The search covers 13 crystals of the NiAs type and seeks a mean nearest-neighbour distance of 2.833 Å, within 0.020 Å, using LDA in CP2K 2026.2 for one candidate after another.

The following table lists the mean atomic mass of each candidate, which is already known.

| candidate | mean atomic mass (u) |
|---|---|
| ZnTe | 96.5 |
| CdTe | 120.0 |
| HgSe | 139.8 |
| ZrSe | 85.1 |
| InTe | 121.2 |
| FeSb | 88.8 |
| TiSe | 63.4 |
| CrAs | 63.5 |
| GaAs | 72.3 |
| NiAs | 66.8 |
| ZrTe | 109.4 |
| CoSe | 69.0 |
| CoTe | 93.3 |

Among crystals of the NiAs type, a higher mean atomic mass mostly goes with a larger mean nearest-neighbour distance, according to earlier results. The search uses this to choose candidates.

1. Starting with ZrSe, the search obtains 2.706 Å.
2. The value is too low, so ZnTe, with a higher mean atomic mass of 96.5 u, comes next and gives 2.825 Å.

The crystal therefore fits the target, which ends the search.